### Selecting from crystals of space group R-3m by their maximum zone-centre phonon frequencies without LO shift

Among 12 crystals of space group R-3m, we look for one whose maximum zone-centre phonon frequency without LO shift comes to 618.7 cm⁻¹, allowing 30.0 cm⁻¹. The maximum zone-centre phonon frequency without LO shift is obtained with PET-MAD-S 1.6 in UPET, candidate by candidate.

As a starting point, the mean nearest-neighbour distance of each candidate is taken from earlier calculations and shown in the table.

```
candidate  mean nearest-neighbour distance (Å)
RbLuF4                                    2.28
Ta6NbC7                                   2.23
Sc4InN5                                   2.25
Nb4WSi5                                   2.54
TaSiB2                                    2.20
ZrTa4C5                                   2.24
K4AsF                                     2.87
CaGeN2                                    1.88
CaAs2C                                    2.06
CaSnN2                                    2.04
ZrHf4N5                                   2.26
GeSnTe2                                   3.05
```

Within crystals of space group R-3m, earlier results show the maximum zone-centre phonon frequency without LO shift mostly falling as the mean nearest-neighbour distance rises, so that a larger mean nearest-neighbour distance points to a lower maximum zone-centre phonon frequency without LO shift. This guides the selection.

1. A first calculation, for Nb4WSi5, yields a maximum zone-centre phonon frequency without LO shift of 382.5 cm⁻¹.
2. Since the value falls short of the target, the search moves to ZrHf4N5, whose mean nearest-neighbour distance of 2.26 Å is smaller. Its result is 522.9 cm⁻¹.
3. Fitting a straight line to the last two results gives about 2.07 Å as the mean nearest-neighbour distance for the target. With 2.06 Å, CaAs2C is the nearest candidate left, and it comes out at 1175.4 cm⁻¹.
4. The linear estimate from the last two results is a mean nearest-neighbour distance of about 2.23 Å. Closest to this among those left is Ta6NbC7 at 2.23 Å, giving 618.1 cm⁻¹.

With this result inside the tolerance, the search among the crystals stops here.